Our question is this: which biaxial strain in the (0001) plane brings the volume per atom of Ti4WC5 (R-3m) to 9.95 Å³, to within 0.02 Å³? To find out, we run calculations with PBEsol in VASP. We can only run the calculations at the following settings: -2.25, -1.5, -0.75 and 0 %. Values in between are not available.

At -1.5 %, the first calculation gives 9.76 Å³. Our result is too low, so we need to move the setting. We know that stretching a crystal usually gives it more volume. That points us to -0.75 %, which gives 9.86 Å³. If we draw a straight line through the last two results, it hits the target at about -0.07 %. We run the nearest available setting, 0 %, and get 9.96 Å³. That is close enough to the target of 9.95 Å³, so the search stops here after three runs.